MgZnTe2 (P3m1): setting the mean nearest-neighbour distance by biaxial strain in the (0001) plane

For MgZnTe2 (P3m1), the question is which biaxial strain in the (0001) plane gives a mean nearest-neighbour distance of 2.7175 Å, to within 0.0009 Å. It is answered with CHGNet 0.3.0 calculations in the chgnet package. The available settings are limited to -1.6, -0.8, 0, +0.8 and +1.6 %.

At −1.6 %, the first result is 2.7122 Å.

So far the value is too low. It is known that stretching a crystal usually moves its atoms apart. Accordingly, −0.8 % is tried next and gives 2.7151 Å.

Drawing a straight line through the last two results gives about −0.14 %, so the next run is at 0 %, the nearest setting. It gives 2.7195 Å.

No setting meets the target. −0.8 % and 0 % are neighbours, and 2.7175 Å lies between their results, but neither is within the tolerance. The closest is 0 %, at 2.7195 Å. A straight line between the two reaches 2.7175 Å at about −0.36 %.